Pressure needed for a chosen density in MgTe (wurtzite)

For MgTe (wurtzite), I need the pressure that brings the density to 3.76 g/cm³, within 0.02 g/cm³. The runs use MACE-MPA-0 in MACE. My choice is limited to 0, 1, 2, 3 and 4 GPa.

I start at 0 GPa. It gives 3.66 g/cm³. Current result: too low. Because pressure raises the density, the next setting is 2 GPa. It gives 3.85 g/cm³.

From a straight line through the last two runs: about 1.1 GPa. Next run at 1 GPa, the closest I can use. Result: 3.76 g/cm³. That meets the target of 3.76 g/cm³, and I end the search.

Below are all runs, in the order in which I ran them.

| pressure (GPa) | density (g/cm³) |
|---|---|
| 0 | 3.66 |
| 2 | 3.85 |
| 1 | 3.76 |